Selecting from films with (10-11) faces by net spin moment per atom

Among 13 films with (10-11) faces, we seek one with a net spin moment per atom of 0.37 μB ± 0.03 μB, computing candidates in turn with PBEsol using the unnamed plane-wave code.

Earlier calculations give the mean nearest-neighbour distance of each candidate:

| candidate | crystal structure | film | mean nearest-neighbour distance (Å) |
|---|---|---|---|
| FeSn(10-11) | – | 8 Å, Sn at the surface | 2.538 |
| Zr13Ti2O10(10-11) | – | 12 Å, Ti at the surface | 2.161 |
| Mn2ZnO6(10-11) | P-31m | 11.9 Å | 1.793 |
| TiFeO3(10-11) | R-3 | 8.3 Å | 1.858 |
| Ni(10-11) | R-3m | 10.5 Å | 2.412 |
| AlGaFe3(10-11) | R-3m | 12.5 Å | 2.410 |
| CoAs2O6(10-11) | P-31m | 12.1 Å | 1.835 |
| VCo6Ge6(10-11) | P6/mmm | 3.7 Å | 2.296 |
| Co2Ni2Cu(10-11) | R-3m | 4.2 Å | 2.334 |
| Fe2Ni3(10-11) | R-3m | 8.5 Å | 2.398 |
| FeNi2Pt2(10-11) | R-3m | 9.1 Å | 2.458 |
| LiFe6Ge4(10-11) | R-3m | 8.4 Å | 2.394 |
| InFe4Sn3(10-11) | – | 8 Å, In at the surface | 2.542 |

Among films with (10-11) faces, a larger mean nearest-neighbour distance has mostly gone with a larger net spin moment per atom in earlier results, and this guides the search.

The calculation begins with FeNi2Pt2(10-11) and yields 0.89 μB.

This is too high, so a crystal with a smaller mean nearest-neighbour distance follows: Zr13Ti2O10(10-11) (2.161 Å), giving 0.06 μB.

A straight line through the last two results puts the target at a mean nearest-neighbour distance of about 2.272 Å. Of the remaining candidates, VCo6Ge6(10-11) (2.296 Å) comes nearest and gives 0.38 μB.

This is the crystal sought, found after three runs.